## A target formation energy among crystals that contain zinc

This record follows a search through 10 crystals that contain zinc for a formation energy of -0.63 eV/atom, within 0.06 eV/atom. Each candidate is calculated in turn with PBEsol, using Quantum ESPRESSO 7.5. The following table lists the known mean atomic mass of each candidate.

```
candidate	structure	mean atomic mass (u)
Zn3WN4	Pmc2_1	55
V2ZnCdO7	C2	36
Zn2SiO4	Pbam	32
Zn4CuO5	I-4m2	41
CdZnS2	Cm	60
Zn5Te4Se	Imm2	92
Mg3ZnS4	Cmmm	33
Zn5HgS6	P3m1	60
Zn2HgS3	Imm2	71
MgScZnAl3O8	R3m	25
```

Among crystals that contain zinc, a higher mean atomic mass has mostly gone with a higher formation energy in earlier results. We use this to pick the next candidate. Starting with V2ZnCdO7, we obtain -2.02 eV/atom. Since the value falls short of the target, Zn2HgS3 was taken next because of its higher mean atomic mass of 71 u. The result is -0.60 eV/atom. So this is the crystal that was looked for, and no further candidates need to be checked.